This entry records a search over strain along [100] under uniaxial stress for PdPt3Si4 (Pm). The target is a volume per atom of 14.719 Å³, within 0.007 Å³, and each run is a PBEsol calculation in the unnamed code. The available runs cover -1.5, -0.75, 0, +0.75 and +1.5 % and nothing in between.

My first calculation is at -0.75 %. It gives 14.765 Å³. At this point the value was too high, and it is known that stretching a crystal usually gives it more volume. Following that, I tried -1.5 %, which gave 14.723 Å³. That is within the tolerance, so I ended the search here after two runs.